This section looks for the strain along [010] under uniaxial stress at which the minimum direct gap of HfTiO4 (C2/m) comes to 3.136 eV (to within 0.020 eV). The calculations use PBEsol in Quantum ESPRESSO. A run may be requested at -3, -1.5, 0, +1.5 and +3 %, but not at any other setting.

Starting at 0 %, we obtain 3.027 eV. This is below the target. With only one result, the direction is not yet known, so a second run at -3 % is needed. It yields 3.188 eV. From the last two runs, a linear estimate places the target near -2.0 %. The run at -1.5 %, the nearest available, yields 3.087 eV. No available setting meets the tolerance. The neighbouring settings -3 % and -1.5 % give results on either side of 3.136 eV, and the closest is -1.5 %, at 3.087 eV. Interpolating linearly between them, the target would be reached at roughly -2.2 %.